# Dependence of the volume per atom of NiPd2RuGe2 (P-4m2) on biaxial strain in the (001) plane

The question addressed was at what biaxial strain in the (001) plane the volume per atom of NiPd2RuGe2 (P-4m2) would be 14.53 Å³, with a tolerance of 0.01 Å³. It was answered by a series of r2SCAN calculations in the unnamed plane-wave code. Only the settings -0.5, 0, +0.5 and +1 % were accessible to the calculations.

A first calculation was carried out at -0.5 % and gave 14.33 Å³. The current value was too low, and because stretching a crystal usually gives it more volume, the search turned to the side this implied. At +0.5 % the result was 14.46 Å³. A straight line through the last two results reached the target at about +1.04 %. The nearest available setting was +1 %, which gave 14.53 Å³. The value was within the tolerance, so the search concluded after three runs.